Using PBE in VASP 6.6.1, we work through 10 films that contain gallium, one at a time, in search of an ionisation energy of 5.099 eV within 0.030 eV. The following table shows the band gap of each candidate, taken from earlier calculations.

| candidate | crystal structure | film | band gap (eV) |
|---|---|---|---|
| Ga2AsN(11-20) | P3m1 | 5.4 Å | 0.498 |
| LiGaO2(110) | P4/mmm | 6.4 Å | 0.420 |
| Al3GaIn2N6(10-10) | P31m | 9.9 Å | 1.263 |
| Ga4CdAs4Se(11-20) | R3m | 6.2 Å | 0.605 |
| AlGaS3(001) | C2/m | 6.9 Å | 1.887 |
| GaN(110) | zinc blende | 9.6 Å | 1.451 |
| Ga2SbP(11-20) | P3m1 | 4.1 Å | 1.548 |
| Al3Ga2As5(100) | – | 8 Å, As at the surface | 1.167 |
| AlGa2As3(100) | Imm2 | 8.1 Å | 1.111 |
| YSc2GaN4(110) | – | 10 Å, Ga at the surface | 0.244 |

For films that contain gallium, earlier results link a larger band gap to a mostly higher ionisation energy, and the search relies on this link.

Our first calculation, for AlGaS3(001), gives an ionisation energy of 6.638 eV.

This is too high, so we turn to a crystal with a smaller band gap: YSc2GaN4(110), with 0.244 eV, which gives 4.723 eV.

A straight line through the last two results puts the target at a band gap of about 0.567 eV. Of the remaining candidates, Ga4CdAs4Se(11-20) comes closest, with 0.605 eV, and gives 5.127 eV.

With this value within the tolerance, the search has found its crystal after three runs.